**A crystal with the wanted effective hole mass among crystals of four elements**

Here is how I searched 10 crystals of four elements for an effective hole mass of 1.537 mₑ, within 0.070 mₑ. The runs used PBEsol in FLEUR MaX-R8.1, one candidate at a time. Before these runs, the structures were relaxed with a different method, LDA. Earlier calculations give the band gap for each candidate:

<table>
<tr><th>candidate</th><th>structure</th><th>band gap (eV)</th></tr>
<tr><td>LaYAl2O6</td><td>R32</td><td>4.51</td></tr>
<tr><td>KTlTeCl6</td><td>R-3m</td><td>2.17</td></tr>
<tr><td>Y6AlInN8</td><td>C2/m</td><td>0.61</td></tr>
<tr><td>Mg2TiGeO6</td><td>R3</td><td>3.37</td></tr>
<tr><td>GaBSbP</td><td>P3m1</td><td>0.58</td></tr>
<tr><td>Y6GaInN8</td><td>C2/m</td><td>0.74</td></tr>
<tr><td>Mg4ZnCdO6</td><td>P2/m</td><td>2.63</td></tr>
<tr><td>GaIn2BiO6</td><td>R3</td><td>1.69</td></tr>
<tr><td>Ca4SiI2Br2</td><td>P-42m</td><td>0.34</td></tr>
<tr><td>YScAl2N4</td><td>Pmmm</td><td>0.58</td></tr>
</table>

I chose by band gap. In earlier results for crystals of four elements, crystals with a larger band gap mostly have a larger effective hole mass.

1. I started with Ca4SiI2Br2, which gave 0.541 mₑ.
2. That falls short. A crystal with a larger band gap should help, so I ran Mg4ZnCdO6, whose band gap is 2.63 eV. It gave 1.060 mₑ.
3. The result was below the target. So I went to a larger band gap and chose Mg2TiGeO6 (3.37 eV). That gave 1.578 mₑ.

This one fits, so I stopped here.